## Search over shear strain between [001] and [100] for a set mean nearest-neighbour distance in HfTiO4 (Pmmm)

For HfTiO4 (Pmmm), the question is which shear strain between [001] and [100] gives a mean nearest-neighbour distance of 2.007 Å, to within 0.001 Å. It is answered with PET-OMat-S calculations in UPET. No settings other than 0, +2.25, +4.5 and +6.75 % are available for calculation.

At +2.25 %, the first result is 2.011 Å.

Too high, but a single run cannot show which way to go. A second run at 0 % gives 2.015 Å.

A straight line through the last two runs reaches the target at about +4.5 %. The nearest available setting is +4.5 %, which gives 2.007 Å.

That meets the target of 2.007 Å within the tolerance, and the search stops after three runs.